For TaAl2Ni (I4/mmm), the pressure is sought at which the density equals 8.48 g/cm³ to within 0.01 g/cm³. The runs are done with PBEsol in GPAW. Runs are available only at 0, 1.5, 3, 4.5 and 6 GPa.

Starting at 0 GPa gives a value of 8.43 g/cm³. So far the value was too low. The next setting, 1.5 GPa, lies on the side indicated by the fact that pressure raises the density. Its result was 8.50 g/cm³. Settings 0 GPa and 1.5 GPa are neighbours, and the target of 8.48 g/cm³ lies between their results. Neither result falls within the tolerance. The closest is 1.5 GPa, with 8.50 g/cm³. A linear interpolation between the two reaches the target at about 1.1 GPa.